Here I look among 12 crystals that contain gallium for one with a minimum direct gap of 4.14 eV within 0.10 eV, calculating each candidate in turn with PBEsol in the unnamed code. For each candidate I already know the mean nearest-neighbour distance from earlier calculations:

```
candidate   structure  mean nearest-neighbour distance (Å)
AlGa2BiO6          Cm                                1.913
GaAlP2           Ima2                                2.361
AlGa3AsP3          Cm                                2.366
Ga5As2P3         Imm2                                2.371
Al2Ga2SiO8       C2/m                                1.778
AlGa2In3N6       P3m1                                1.992
AgGaS2            R3m                                2.416
Ga2Cu2Te3S         C2                                2.388
Al3Ga2AsP4        R3m                                2.372
AlGaO3            R-3                                1.883
AlGa3In2N6       P31m                                1.950
Al4GaN5          R-3m                                2.034
```

In earlier results for crystals that contain gallium, the minimum direct gap is mostly smaller when the mean nearest-neighbour distance is larger. This tells me which candidate to try.

I begin with GaAlP2 and get a minimum direct gap of 1.46 eV. To bring the value up I need a smaller mean nearest-neighbour distance, so I calculate AlGaO3 (1.883 Å) and find 4.21 eV. This crystal is the answer, and I need no further candidates.